The question addressed is which of 12 crystals that contain phosphorus has a band gap of 1.59 eV, within 0.08 eV. The band gap is calculated one candidate at a time with RPBE in VASP. Before the values were calculated, the structures were relaxed with PBE. The mean atomic mass of each candidate is already known and is listed below.

| candidate | structure | mean atomic mass (u) |
|---|---|---|
| Al3As2P | Cmc2_1 | 43.63 |
| Al2Ga6P7N | Pm | 43.95 |
| TaNb2P3 | Amm2 | 76.61 |
| AlIn2AsP2 | Imm2 | 65.58 |
| Ta2AsP | Imm2 | 116.95 |
| Al3AsP2 | Cc | 36.30 |
| Mn3FeP4 | Pm | 43.07 |
| NiPb3P4 | I-42m | 100.52 |
| AlInAsP | P3m1 | 61.92 |
| BaZnPF | P4/nmm | 63.17 |
| Ga6SbAs3P2 | Cm | 68.90 |
| AlP | wurtzite | 28.98 |

Among crystals that contain phosphorus, a higher mean atomic mass has mostly been found together with a smaller band gap in earlier results. The choice of the next candidate is guided by this. A first calculation was made for Al2Ga6P7N, giving 0.83 eV. Since the result was too low, Al3AsP2 was chosen next for its lower mean atomic mass of 36.30 u. A value of 1.63 eV was obtained. The result matches the target, 1.59 eV, and this crystal is accepted. The search is completed after two runs.